We search among 8 crystals that contain lanthanum for one whose band gap equals 0.86 eV to within 0.20 eV. Each candidate is calculated in turn, using r2SCAN in VASP.

Earlier calculations give the mean nearest-neighbour distance of each candidate, and these values are listed in the table below.

| candidate | structure | mean nearest-neighbour distance (Å) |
|---|---|---|
| LaTeCl | P4/nmm | 3.1240 |
| Ca3LaPb8 | P-4m2 | 3.1584 |
| La2MgAu2Sn | P3m1 | 2.9296 |
| NaLaSn2O6 | Fm-3m | 2.1829 |
| La2PN | P4/mmm | 2.8652 |
| LaSc3O6 | Imm2 | 2.0947 |
| LaNbS4 | C2/c | 2.4569 |
| La2YAlO6 | C2/m | 2.0460 |

For crystals that contain lanthanum, earlier results suggest that the mean nearest-neighbour distance and the band gap tend to move in opposite directions: a larger mean nearest-neighbour distance mostly comes with a smaller band gap. This guides the choice of candidates.

For the first candidate, LaSc3O6, the band gap is found to be 4.14 eV. Since the value lies above the target, we turn to a crystal with a larger mean nearest-neighbour distance, namely La2MgAu2Sn with 2.9296 Å, and obtain 0.00 eV. If the last two results are joined by a straight line, the target falls at a mean nearest-neighbour distance of about 2.7562 Å. The nearest candidate still available is La2PN, at 2.8652 Å, with a result of 0.00 eV. The result falls short of the target. We therefore choose LaNbS4, with its smaller mean nearest-neighbour distance of 2.4569 Å, and the calculation gives 0.79 eV. Because this result meets the target of 0.86 eV within the tolerance, this crystal is the one the search was after.